Selecting from crystals that contain copper by elastic constant C12

Of 12 crystals that contain copper, which reaches an elastic constant C12 of 135.1 GPa (tolerance 8.0 GPa)? Each candidate is calculated in turn with PBEsol in the unnamed plane-wave code.

Earlier calculations give the following formation energy for the candidates.

| candidate | formation energy (eV/atom) |
|---|---|
| Ga2CuPS2 (I-4m2) | -0.5339 |
| NbCo2Cu (P4/mmm) | -0.0315 |
| CdCuAgSiS4 (I-4) | -0.5105 |
| Li2CuPS4 (I-4) | -0.7566 |
| ZnCuAgGeS4 (I-4) | -0.4267 |
| AlCu2Pt (P-3m1) | -0.1504 |
| VCu3 (P4/mmm) | 0.0557 |
| NbCu2Pt (P4/mmm) | 0.0004 |
| Al3NiCu (P3m1) | -0.4379 |
| Cu2AgRh (P3m1) | 0.1449 |
| CuScO2 (R-3m) | -2.4143 |
| Ti3Cu2Mo (P4/mmm) | -0.1045 |

For crystals that contain copper, formation energy and elastic constant C12 have mostly risen together in earlier results: a higher formation energy, a higher elastic constant C12. Candidates are picked accordingly.

1. First candidate: CdCuAgSiS4, with an elastic constant C12 of 70.8 GPa.
2. Being below the target, this result points to a crystal with a higher formation energy. Cu2AgRh, whose formation energy is 0.1449 eV/atom, gives 151.8 GPa.
3. The last two results, joined by a straight line, place the target near a formation energy of 0.0098 eV/atom. Of the remaining candidates, NbCu2Pt (0.0004 eV/atom) is closest. Result 226.7 GPa.
4. Against the rule of thumb, NbCu2Pt lands further from the target. The formation energy alone does not decide the result. Since the value is above the target, Al3NiCu follows, with its lower formation energy of -0.4379 eV/atom. It gives 81.6 GPa.
5. Straight-line estimate: formation energy -0.2763 eV/atom. Next: AlCu2Pt, at -0.1504 eV/atom. Result 134.5 GPa.

This crystal meets the target within tolerance, found after five runs. End of search.